The biaxial strain in the (001) plane is varied until the strain normal to the plane of PtIrSi2 (Pmn2_1), calculated with PBEsol in GPAW 26.7.0, lies within 0.20 % of -1.62 %. Calculations are available only at -2, -1, +1 and +2 %.

The search starts at -2 %, which gives 1.83 %. So far the result is too high, and a crystal that is stretched in a plane usually gets thinner across it. The search therefore continues with -1 %, giving 0.90 %. Through the last two results, a straight line meets the target at about +1.7 %, so the next run is at +2 %. It gives -1.73 %. That lies close enough to the target of -1.62 %, and the search stops here.